**Selection of a crystal with a target effective electron mass from crystals of space group P-1 that contain nitrogen**

The target is an effective electron mass of 0.514 mₑ, within 0.010 mₑ, among 9 crystals of space group P-1 that contain nitrogen. The effective electron mass is obtained for one candidate at a time from PBE calculations in Quantum ESPRESSO.

The table below gives, for each candidate, the band gap from earlier calculations.

```
candidate    band gap (eV)
Sc2AlGaN4            1.057
YScIn2N4             0.839
Y2Sc4AlInN8          0.675
ScAl2Ga2N5           2.155
Sc8AlInN10           0.535
Sc8AlGaN10           0.381
ScInN2               1.224
Sc2Al3GaN6           1.382
YAl10InN12           3.536
```

The choice is guided by earlier results for crystals of space group P-1 that contain nitrogen, in which those with a larger band gap mostly also have a larger effective electron mass.

1. The first crystal calculated is YScIn2N4, with the result 0.132 mₑ.
2. Since the value is too low, a candidate with a larger band gap follows, namely YAl10InN12 with 3.536 eV. The calculation gives 0.511 mₑ.

Having reached the target after two runs, the search ends with this crystal.